Exercise: at which biaxial strain in the (010) plane does the density of TiAl6Ru3 (Amm2) reach 6.02 g/cm³, within 0.01 g/cm³? We answer this with calculations using PET-MAD-S 1.6 in UPET. The allowed settings are -1, 0, +1 and +2 %. We cannot run a calculation at any other setting.

Start with +2 %. The calculation returns 5.86 g/cm³. We have a value that is too low. It is known that stretching a crystal usually lowers its density. This points to 0 % as the next setting. That run gives 6.03 g/cm³. The target of 6.02 g/cm³ is reached within the tolerance. The search ends after two runs. Between the runs, interpolation puts the exact value of 6.02 g/cm³ at about +0.12 %.